This search looks for the share of As replaced by Sb at which In2AsP (P3m1) reaches a transverse speed of sound of 2.251 km/s, within 0.020 km/s. I ran the calculations with PET-OMAD-S+D3(BJ) in UPET. Only the settings 0, 33.3, 66.7 and 100 % are open to me for calculations.

Starting point: 100 %, result 1.891 km/s. I started at the end of the available range and got a value that was too low. That leaves only the settings on one side, and I continued with 33.3 %, which gave 2.123 km/s. The last step went the right way but not far enough, so I ran 0 % next. It gave 2.243 km/s. The result lies within the tolerance of the target, so no further runs are needed.